**Tuning the mean nearest-neighbour distance of Ba3SrNb2O9 (P-3m1) by share of Ba replaced by Ca**

For Ba3SrNb2O9 (P-3m1), we search for the share of Ba replaced by Ca that gives a mean nearest-neighbour distance of 2.1521 Å within 0.0050 Å. The runs use r2SCAN+D3(BJ) in the unnamed plane-wave code. Calculations are available only at 0, 33.3, 66.7 and 100 %.

The first run, at 66.7 %, gives 2.0964 Å. This falls short of the target. A single run gives no direction. At 100 %, the result is 2.0784 Å.

The last step went the wrong way. The next run, at 0 %, lies on the other side. It gives 2.1714 Å. A linear estimate from the last two runs gives about 21 %. We run at 33.3 %, the closest setting, and obtain 2.1505 Å. The result lies within the tolerance. The search ends after four runs.